Finding a target band gap among crystals of space group P-4m2

Among 10 crystals of space group P-4m2, we seek one whose band gap is 2.062 eV, to within 0.090 eV. Runs in VASP with PBEsol0 give the band gap candidate by candidate. A prior relaxation with PBEsol supplies the structures used here. The following list shows the mean atomic mass, known for all candidates.

\begin{tabular}{lr}
\hline
candidate & mean atomic mass (u) \\
\hline
TiSiC2 & 24.99 \\
In2SbP & 95.59 \\
Ga2SbP & 73.05 \\
La2Pt2BiSb & 166.45 \\
ZnCdO2 & 52.45 \\
Mg2SeS & 39.91 \\
Al2SbP & 51.67 \\
Hg2SeS & 128.05 \\
Zn4TeS3 & 60.66 \\
CdZnS2 & 60.48 \\
\hline
\end{tabular}

Earlier results on crystals of space group P-4m2 guide the selection. Where the mean atomic mass is higher, the band gap is mostly smaller.

The search begins with La2Pt2BiSb, whose band gap is 1.129 eV.

The value is too low. Next comes Hg2SeS, with a lower mean atomic mass of 128.05 u, and it gives 0.849 eV.

Contrary to the guide, the result for Hg2SeS drifts from the target. The mean atomic mass is only part of the picture. Since the value is too low, we choose Ga2SbP, whose mean atomic mass is lower at 73.05 u. Its result is 1.466 eV.

The result stays under the target. The next candidate, ZnCdO2, has a lower mean atomic mass (52.45 u) and gives 2.041 eV.

The value falls within the tolerance, which makes this the crystal the search looks for.